Target: lattice parameter b of Zr2Pb2N3F3 (Pmmm) equal to 4.132 Å ± 0.006 Å, varying the pressure. Method: PBE, run in the unnamed plane-wave code. Calculations are available only at the following settings: 0, 5, 10 and 15 GPa.

Run 1: at 0 GPa, result 4.255 Å. It is known that pressure usually shortens the lattice parameters. With the present value too high, the next run uses 5 GPa and gives 4.209 Å. A straight line through the last two runs reaches the target at about 13.4 GPa. The nearest available setting is 15 GPa, which gives 4.132 Å. The tolerance is met, and no further runs are needed. The search took three runs.